Among 11 crystals that contain nickel, a crystal is sought whose density is 6.3 g/cm³ ± 0.3 g/cm³. Candidates are calculated one by one with PBEsol in VASP. For every candidate the mean atomic mass is available in advance:

| candidate | structure | mean atomic mass (u) |
|---|---|---|
| HfNiPb | half-Heusler | 148.13 |
| Fe6Co4NiPt | C2/m | 68.71 |
| Fe3Ni8Pt | Pmmm | 69.35 |
| AlNiCu2 | P2/m | 53.19 |
| NiW3 | Cu3Au type | 152.55 |
| Co4Ni | C2/m | 58.89 |
| NiP2O6 | P-31m | 24.07 |
| In2NiAu4Sn | Pmm2 | 149.37 |
| NiCu4Pd7Sn4 | P-43m | 95.79 |
| V6CoNi | Pm-3 | 52.91 |
| MnNiPt | P3m1 | 102.90 |

The choice is guided by earlier results for crystals that contain nickel, in which a higher mean atomic mass was mostly accompanied by a higher density.

Starting with In2NiAu4Sn, the calculated density is 13.0 g/cm³. The value is above the target, which calls for a lower mean atomic mass. Fe6Co4NiPt, at 68.71 u, gives 10.0 g/cm³. Since the value lies above the target, NiP2O6 is chosen for its lower mean atomic mass of 24.07 u. It yields 4.7 g/cm³. A straight line through the last two results puts the target at a mean atomic mass of about 37.55 u. Of the crystals left, V6CoNi comes nearest, with 52.91 u, and gives 7.2 g/cm³. The search ends without a result. From the results so far and the rule that guided the search, the wanted crystal should have a mean atomic mass between 24.07 u and 52.91 u. No untried candidate lies in this range. The closest result is that of V6CoNi, 7.2 g/cm³.